A wanted density among crystals of space group Cmc2_1: search notes

Question: which of the 10 crystals of space group Cmc2_1 has a density of 5.4 g/cm³, within 0.1 g/cm³? I calculate the density with rVV10 in the unnamed plane-wave code, one candidate at a time.

The mean atomic mass of each candidate, known before the search:

```
candidate  mean atomic mass (u)
PNF2                         21
CrH2O2                       17
In2Te3                      122
SrSnO2                       60
GeSnO2                       56
CdSnO2                       66
In2S3                        65
In2Se3                       93
BaSnO2                       72
SnO                          67
```

Among crystals of space group Cmc2_1, a higher mean atomic mass has mostly gone with a higher density in earlier results, so I let the mean atomic mass guide my choice.

I start with CdSnO2: 6.9 g/cm³. Above target, so I go to PNF2, with a lower mean atomic mass of 21 u, and get 2.5 g/cm³. Drawing a straight line through the last two points, I expect the target near a mean atomic mass of 51 u. I take GeSnO2 (56 u) and get 5.4 g/cm³. This is the crystal I was looking for, and the search ends after three runs.